Which of 12 crystals that contain zirconium has a mean nearest-neighbour distance of 2.214 Å, within 0.020 Å? Candidates are calculated one after another with PBEsol in VASP. The candidates are listed with their known mean atomic mass.

```
candidate            mean atomic mass (u)
ZrHf3NbC3N2 (Imm2)                   78.4
Sr2ZrNbO6 (P4/m)                     45.5
Zr4AlIn (P-6m2)                      84.4
SrCaZrSnO6 (P4/mmm)                  43.4
Zr2CoCuSn2 (P3m1)                    90.4
ZrTa7C8 (I4/mmm)                     90.9
CaZr2PbO6 (Amm2)                     52.6
ZrTiN2 (P3m1)                        41.8
ZrHfMo4O16 (C2/m)                    41.3
ZrHfV4 (F-43m)                       78.9
Ba3ZrPb2O9 (P4/mmm)                  70.8
LiZrAlPd (F-43m)                     57.9
```

In choosing among the candidates, use is made of the observation that, for crystals that contain zirconium, a higher mean atomic mass mostly goes with a larger mean nearest-neighbour distance. The first candidate is ZrHfMo4O16, with a mean nearest-neighbour distance of 1.793 Å. The result is too low. Ba3ZrPb2O9, whose mean atomic mass is higher at 70.8 u, follows and gives 2.285 Å. This is too high, so a crystal with a lower mean atomic mass is taken next: LiZrAlPd, with 57.9 u. It gives 2.728 Å. Contrary to the rule of thumb, LiZrAlPd lies further from the target, which shows that the mean atomic mass alone does not decide. The search goes on. Since the value is too high, SrCaZrSnO6 is calculated next for its lower mean atomic mass of 43.4 u. The result is 2.197 Å. The crystal sought is thus identified after four runs.